## Screening crystals of three elements for a target effective electron mass

Aim: among 11 crystals of three elements, find one with an effective electron mass of 0.30 mₑ, within 0.03 mₑ. Candidates are calculated one by one with r2SCAN+rVV10 in VASP. Before these calculations, the crystal structures had been relaxed with r2SCAN.

From earlier calculations, the candidates have the following band gaps:

```
candidate  structure  band gap (eV)
HfGeTe4       Cmc2_1          0.594
Hf2SnO6        P-3m1          3.182
RbAsF6           R-3          6.516
WSnO4           Pnna          1.211
Rb2ICl        P4/mmm          3.934
Zn3Te2Se        P3m1          1.126
MgHg2Te3       I-4m2          0.452
HfSn3O8        I-42m          2.468
CsAsF6           R-3          6.645
AlIn3O6           R3          2.373
CsPbBr3         Pnma          3.243
```

The choice is guided by earlier results for crystals of three elements: a larger band gap has mostly come with a larger effective electron mass.

1. First candidate: WSnO4, with an effective electron mass of 2.87 mₑ.
2. To come down, the next choice is MgHg2Te3, whose band gap of 0.452 eV is smaller. It gives 0.05 mₑ.
3. Linear estimate: a band gap of about 0.519 eV. Nearest remaining candidate HfGeTe4 (0.594 eV), result 0.35 mₑ.

Search closed without a match. The results so far and the search rule place the wanted crystal at a band gap between 0.452 eV and 0.594 eV, but none of the untried candidates falls in that range. The closest result was that of HfGeTe4, at 0.35 mₑ.